To find a minimum direct gap of 0.556 eV within 0.030 eV among 8 crystals that contain phosphorus, candidates are calculated one at a time with PBEsol+D3(BJ) in VASP. The table lists the formation energy of each candidate from previous calculations.

```
candidate,structure,formation energy (eV/atom)
Al4As3P,Pmm2,-0.396
MgGeP2,I-42d,-0.254
AlGa2P3,P6_3mc,-0.411
Al4As3P,Amm2,-0.394
AlBP2,P-4m2,-0.220
GaBP2,P-4m2,-0.196
Al2In4As5P,P3m1,-0.187
In2AsP,R3m,-0.131
```

The choice uses the trend found earlier for crystals that contain phosphorus: a higher formation energy mostly comes with a smaller minimum direct gap.

1. The search begins with Al2In4As5P, with a minimum direct gap of 0.460 eV.
2. The value falls short of the target, so GaBP2, with a lower formation energy of −0.196 eV/atom, comes next and gives 0.572 eV.

This crystal matches the target of 0.556 eV within tolerance and is the one sought, found after two runs.